### Setting biaxial strain in the (11-20) plane so that Zr2TaNbN4 (P-6m2) has the wanted volume per atom

At which biaxial strain in the (11-20) plane does the volume per atom of Zr2TaNbN4 (P-6m2) reach 11.423 Å³, within 0.020 Å³? We answer this with PBE calculations in GPAW. Only the settings -0.75, 0, +0.75 and +1.5 % are available, so the search is limited to these values.

Run one is at 0 %. It gives 11.297 Å³.

The current value is too low. From physics, stretching a crystal usually gives it more volume. That points us to +0.75 %, and the run gives 11.415 Å³.

The result matches the target within the tolerance, so we stop here.